### Worked example: the pressure at which Ti2AlN (P6_3/mmc) reaches a given mean nearest-neighbour distance

Worked exercise: using PBEsol in VASP, determine the pressure for which the mean nearest-neighbour distance of Ti2AlN (P6_3/mmc) equals 2.23 Å to within 0.01 Å. It should be borne in mind that the computations are limited to 0, 5, 10 and 15 GPa.

At 0 GPa the calculation gives 2.25 Å. It is known that pressure usually brings the atoms closer together. With the present result too high, that points us towards 10 GPa, and the calculation there gives 2.21 Å.

Drawing a straight line through the two most recent results, we expect the target near 5.0 GPa. We therefore run at 5 GPa, the closest setting to hand, and obtain 2.23 Å. We are within the tolerance, so the search is complete.